Finding a crystal with a set volume per atom among crystals that contain zirconium

This part of the report searches 10 crystals that contain zirconium for one with a volume per atom of 24.7 Å³, within 0.6 Å³, and the volume per atom of each candidate is calculated in turn with r2SCAN+rVV10 in the unnamed plane-wave code. The mean atomic mass of every candidate is already known and is listed in the table below.

| candidate | structure | mean atomic mass (u) |
|---|---|---|
| ZrS2 | CdI2 type | 51.78 |
| ZrPbI6 | P4/mmm | 132.48 |
| ZrB2 | P6/mmm | 37.61 |
| ZrCl4 | P2/c | 46.60 |
| ZrSn2O4 | I-4 | 56.09 |
| ZrSi2Sb4 | I422 | 90.63 |
| ZrHgCl6 | P4/mmm | 63.06 |
| ZrN | rock salt | 52.62 |
| Zr2Se3S | Pm | 75.24 |
| ZrC | rock salt | 51.62 |

For crystals that contain zirconium, earlier results indicate that a higher mean atomic mass usually goes together with a larger volume per atom. This helped in deciding which candidate to try.

The search begins with ZrSi2Sb4, for which the calculation gives 25.5 Å³.

The result is too high, which points to a lower mean atomic mass. The next candidate is therefore Zr2Se3S, with a mean atomic mass of 75.24 u, and it gives 25.0 Å³.

This meets the target: Zr2Se3S gives 25.0 Å³, after two runs in total.